The aim is to identify, among 13 crystals that contain hafnium, a crystal with a density of 9.9 g/cm³ within 0.2 g/cm³, calculating the density of one candidate after another with PBEsol in GPAW. The following table lists the candidates with the mean atomic mass of each, taken as known.

| candidate | structure | mean atomic mass (u) |
|---|---|---|
| ZrHf2CN2 | I4/mmm | 81 |
| HfWO4 | P-42_1m | 71 |
| CaHfSnPbO6 | Pmm2 | 64 |
| ZrHfSiGe | Pmn2_1 | 93 |
| Zr2HfGeO8 | C222 | 47 |
| Zr2HfSiO8 | I-42m | 43 |
| HfTe2 | CdI2 type | 145 |
| HfFe2 | cubic Laves | 97 |
| HfRhSi | P-62m | 103 |
| HfP2S6 | Fdd2 | 48 |
| HfSi2GeO8 | I-4m2 | 36 |
| HfTiNb2Si8 | Imm2 | 53 |
| ZrHfMo4N6 | P-3m1 | 61 |

The choice is guided by earlier results for crystals that contain hafnium, in which the mean atomic mass and the density mostly rise together.

1. The calculation for HfSi2GeO8, the first candidate, yields a density of 5.9 g/cm³.
2. That is too low, so a crystal with a higher mean atomic mass is chosen next: ZrHf2CN2, whose mean atomic mass is 81 u. It gives 11.4 g/cm³.
3. Following a straight line through the last two results, the target should lie at a mean atomic mass of about 69 u. The nearest candidate still available is HfWO4, with 71 u, and it gives 10.0 g/cm³.

With this the result falls inside the tolerance, which identifies the crystal that was looked for.